At which biaxial strain in the (001) plane does the in-plane stress of Al4Co2RhRu (I4/mmm) come to -3.145 GPa, within 0.600 GPa? Runs with PBEsol in the unnamed plane-wave code were made to find out. Only the settings -1.5, -0.75, +0.75 and +1.5 % were available for the runs.

The first run, at -1.5 %, gave -6.213 GPa. With the value so far too low, the search moved to the side indicated by the physics, because more stretching needs more tensile stress. The run at +0.75 % gave 2.896 GPa. From the last two runs, a linear estimate pointed to about -0.74 %. At -0.75 %, the nearest setting available, the result was -3.041 GPa. With this the target was reached within the tolerance. The search took three runs in total.

The runs were made in the following order.

```
strain (%)  in-plane stress (GPa)
-1.5                       -6.213
0.75                        2.896
-0.75                      -3.041
```